# Data on GaP (zinc blende): ionisation energy versus thickness of a film with (110) faces

This section follows a search for the thickness of a film with (110) faces that brings the ionisation energy of GaP (zinc blende) to 6.101 eV, with a tolerance of 0.007 eV, based on PBE0@PBE runs in GPAW. The calculations start from structures that had already been relaxed with PBE. Runs are available at 3.9, 7.8, 11.7 and 15.6 Å and at no other settings, which means the setting in question can only be one of these.

Starting at 7.8 Å, the calculation gives 6.160 eV. This is too high, and since one run alone does not show which way to go, a second run is made at 11.7 Å, giving 6.100 eV. The result is within the tolerance of the target, which concludes the search.